Finding the share of Ti replaced by Nb that gives Ti3Co4Ag (C2/m) a chosen mean nearest-neighbour distance

Runs in UPET with PET-OMat-S are used to find the share of Ti replaced by Nb at which the mean nearest-neighbour distance of Ti3Co4Ag (C2/m) comes to 2.5147 Å, to within 0.0030 Å. No setting other than 0, 33.3, 66.7, 83.3 and 100 % can be run.

The first run, at 100 %, gives 2.5370 Å.

The first run used the setting at one end of the range, and its value was too high. Only settings on one side remain, so 83.3 % is next. It gives 2.5136 Å. The result is within the tolerance. The search is complete after two runs.